Among 16 films with (100) faces that contain antimony, I want one whose ionisation energy is 5.044 eV, within 0.030 eV. I run PBEsol in VASP, one candidate after another. Each candidate's band gap, taken from earlier calculations, is shown below.

| candidate | crystal structure | film | band gap (eV) |
|---|---|---|---|
| KCdSb(100) | P4/nmm | 11.9 Å | 0.15 |
| GaInSb2(100) | Pmn2_1 | 6.7 Å | 0.52 |
| GaAlSb2(100) | P-4m2 | 10.9 Å | 0.44 |
| In5SbP4(100) | I-4m2 | 4.3 Å | 1.06 |
| Ga5SbAs2P2(100) | I-4m2 | 8.0 Å | 0.54 |
| Al6SbAs2P3(100) | C2 | 12.0 Å | 0.78 |
| In3Sb2As(100) | I-4m2 | 4.5 Å | 0.86 |
| Al4InSb4P(100) | I-4 | 19.2 Å | 0.69 |
| Al2InSbAs2(100) | Imm2 | 8.4 Å | 0.89 |
| PaSbAs(100) | – | 9 Å, As at the surface | 0.19 |
| AlGa2Sb2As(100) | Imm2 | 8.5 Å | 0.47 |
| IrSbTe(100) | Pca2_1 | 16.0 Å | 0.22 |
| Al4GaSb5(100) | Imm2 | 8.7 Å | 0.63 |
| Al2GaSb3(100) | Imm2 | 4.4 Å | 1.28 |
| Ga3Sb2P(100) | Imm2 | 8.3 Å | 0.74 |
| In3SbP2(100) | I-4m2 | 10.8 Å | 0.55 |

Among films with (100) faces that contain antimony, a larger band gap has mostly gone with a higher ionisation energy in earlier results. This guides my choice. Starting with In3Sb2As(100): 4.809 eV. Too low a result was obtained, and the next candidate, In5SbP4(100), was picked for its larger band gap of 1.06 eV. Its result is 4.722 eV. The rule of thumb fails for In5SbP4(100): its result moved away from the target. The band gap alone is not enough. I continue. Since the value is too low, the search moves to a larger band gap and takes Al2GaSb3(100) (1.28 eV), which yields 5.047 eV. This crystal fits, which ends the search.